# Which of the crystals that contain silicon comes closest to the wanted band gap

Candidates from a set of 8 crystals that contain silicon are calculated in turn, with LDA in CP2K 2026.2, until one has a band gap within 0.200 eV of 4.632 eV. The geometries come from an earlier relaxation with PBEsol. The candidates and their known mean atomic masses are listed here.

| candidate | mean atomic mass (u) |
|---|---|
| Si2C (P3m1) | 23 |
| Si7SnC8 (Pm) | 26 |
| SiGe3Sn2 (P3m1) | 81 |
| Ca2SiO4 (Pnma) | 25 |
| Mg2SiO4 (Pnma) | 20 |
| MnCdCoSi (P4mm) | 64 |
| Ni2SiGe (P2_1/m) | 55 |
| ZrSiC2 (R3m) | 36 |

In earlier results for crystals that contain silicon, the mean atomic mass and the band gap mostly move in opposite directions: a higher mean atomic mass comes with a smaller band gap. The search uses this.

The calculation for Si7SnC8, the first candidate, yields 1.612 eV. The result falls short of the target. The next candidate should have a lower mean atomic mass, and Mg2SiO4, at 20 u, is chosen. It yields 4.592 eV. The target is reached with Mg2SiO4, at 4.592 eV, after two runs.